The task is to find the biaxial strain in the (0001) plane at which KTlBr2 (P-3m1) has a volume per atom of 37.41 Å³. A result within 0.03 Å³ counts. We use PET-MAD-S 1.6 in UPET 0.3.1. Runs are possible at -0.5, 0, +0.5 and +1 %, and at no other setting.

We begin with a run at 0 %. It returns 36.97 Å³. We are too low at the moment. Recall that stretching a crystal usually gives it more volume. This points us to +0.5 %, which gives 37.18 Å³. Fit a straight line to the last two points. The target falls at roughly +1.05 %. So we run at +1 %, the nearest setting. We get 37.39 Å³. That is within the tolerance, so the search ends.